The target is a formation energy of −2.605 eV/atom, with a tolerance of 0.090 eV/atom. The candidates are 8 crystals of space group R3. The formation energy comes from PBE calculations in GPAW, one crystal at a time.

Earlier calculations give the volume per atom of each candidate. They are listed below.

```
candidate  volume per atom (Å³)
Co3PtSi4                 11.891
Si12Ge3C                 17.677
ZrHfMo4N6                10.714
Si5GeSnC5                12.946
HfTiNi2O6                10.873
Al3InO6                   9.779
Ca3SiGe5                 23.409
Al4CuPt3                 14.662
```

Among crystals of space group R3, those with a larger volume per atom mostly have a higher formation energy. The search uses this as a guide.

Si5GeSnC5 is calculated first. It gives 0.117 eV/atom. Too high. ZrHfMo4N6 is chosen next for its smaller volume per atom of 10.714 Å³. The result is −0.730 eV/atom. This is too high. A crystal with a smaller volume per atom is next: Al3InO6, with 9.779 Å³. It gives −2.545 eV/atom. This crystal is the match. The search took three runs.